For SiGe3O8 (R-3), we look for the strain along [1-100] under uniaxial stress giving a mean nearest-neighbour distance of 1.8531 Å, accepting results within 0.0010 Å. The calculations use MACE-MPA-0 in MACE 0.3.16. The workflow supports runs at the following settings only: -1.6, -0.8, 0, +0.8 and +1.6 %.

At 0 %, the initial run yields 1.8624 Å. At this point the result is too high. It is known that stretching a crystal usually moves its atoms apart, so the search moves to -1.6 %, obtaining 1.8508 Å.

The target lies between the results at -1.6 % and 0 %, so the next run is at -0.8 %, between the two. It gives 1.8565 Å. Neither -1.6 % nor -0.8 % gives a result within the tolerance, although the target of 1.8531 Å lies between their values and no setting exists between them. The best available is -1.6 % with 1.8508 Å. By straight-line interpolation, the target would be reached at about -1.28 %.